**Finding a wanted Drude plasma energy among crystals that contain aluminium**

The task is to find, among 15 crystals that contain aluminium, one with a Drude plasma energy of 3.5 eV, to within 0.2 eV. Each candidate needs its own PBEsol calculation in VASP.

The table below lists the Fermi velocity of each candidate, taken from earlier calculations.

```
candidate     structure  mean Fermi velocity (×10⁵ m/s)
TiAlRu2         Heusler                            3.38
Zr2AlN             R-3m                            4.56
TiAlCoNi           P4mm                            2.67
MgAl              Fd-3m                            9.98
AlPt               R-3m                            9.83
AlCo2Cu          P4/mmm                            1.92
Al2Pt         CdI2 type                            7.09
Al2Au      antifluorite                           10.96
TiAlRu             I4mm                            1.89
NbAlN2             P3m1                            3.10
Al2RhIr          P4/mmm                            4.51
TiTaAl2          I4/mmm                            4.29
Ca2LiAl         Heusler                            3.49
AlCu2Pt            R-3m                            6.35
MnAl             P4/mmm                            4.58
```

The choice follows a trend from earlier results for crystals that contain aluminium. Where the Fermi velocity is higher, the Drude plasma energy is mostly higher as well. The search begins with TiAlCoNi. The calculation yields a Drude plasma energy of 4.3 eV. To bring the value down, you take TiAlRu, with a lower Fermi velocity (1.89 ×10⁵ m/s), and obtain 3.0 eV. From a linear estimate, the target sits at a Fermi velocity of about 2.19 ×10⁵ m/s. AlCo2Cu, with 1.92 ×10⁵ m/s, is the nearest candidate left and gives 4.3 eV. None of the untried candidates has a Fermi velocity between 1.89 ×10⁵ m/s and 1.92 ×10⁵ m/s, the range that the results and the search rule point to. The search therefore ends without a match after three runs. The closest value comes from TiAlRu: 3.0 eV.